Crystals of three elements screened for a target minimum direct gap

Which of the 11 crystals of three elements reaches a minimum direct gap of 3.8 eV, within 0.2 eV? The candidates are calculated in turn with r2SCAN, using VASP. The geometries entering these calculations come from an earlier relaxation with PBEsol.

Each candidate's mean atomic mass is available beforehand and is shown in the table.

| candidate | mean atomic mass (u) |
|---|---|
| CaCdF4 (Cmmm) | 38 |
| Cd3HgS4 (Cmmm) | 83 |
| AlGa3Sb4 (R3m) | 90 |
| LiAg3O2 (Ibam) | 60 |
| MgAl2S4 (spinel) | 30 |
| NaHS (Pbcm) | 19 |
| Si3CO8 (P3m1) | 19 |
| Cu2Ag3Cl5 (C2/m) | 63 |
| Mg4Ta2O9 (P321) | 40 |
| TaVO5 (P2/m) | 45 |
| Lu2ZnO4 (I4/mmm) | 68 |

Earlier results for crystals of three elements show that those with a higher mean atomic mass mostly have a smaller minimum direct gap. This guides the choice of the next candidate.

Starting with Cd3HgS4, the minimum direct gap is found to be 0.5 eV. The value is below the target, which points to a lower mean atomic mass. Accordingly, Mg4Ta2O9 (mean atomic mass 40 u) is calculated and gives 1.4 eV. This is too low, so a crystal with a lower mean atomic mass is chosen next: NaHS, with a mean atomic mass of 19 u. It gives 3.8 eV. This agrees with the target of 3.8 eV within the tolerance, which identifies the crystal sought after three runs.